The aim is to find the share of Pd replaced by Rh at which Pd (fcc) has a volume per atom of 14.102 Å³, to within 0.060 Å³. Each run uses PBE in SIESTA. Only the settings 0, 25, 50, 75 and 100 % can be computed.

The first run, at 75 %, gives 14.351 Å³. A second point is needed, as the first is too high and says nothing about the trend. At 25 % the value is 14.880 Å³.

A straight line through the last two runs reaches the target at about 99 %. The nearest available setting is 100 %, which gives 14.067 Å³. The target was 14.102 Å³. This result is within the tolerance, so no further run is needed.

For reference, the runs are tabulated below in the sequence in which they were carried out.

| share replaced (%) | volume per atom (Å³) |
|---|---|
| 75 | 14.351 |
| 25 | 14.880 |
| 100 | 14.067 |